The search determines the thickness of a film with (0001) faces at which the mean nearest-neighbour distance of Al (P6_3/mmc) reaches 2.765 Å to within 0.004 Å, using EAM calculations in LAMMPS. The computed data cover only the settings 4.7, 7.1, 11.8 and 16.5 Å.

A first calculation at 16.5 Å yields 2.822 Å.

Since the result at the extreme setting was already too high, the search continues on the one remaining side with 7.1 Å, which gives 2.764 Å.

This meets the target within the tolerance and concludes the search.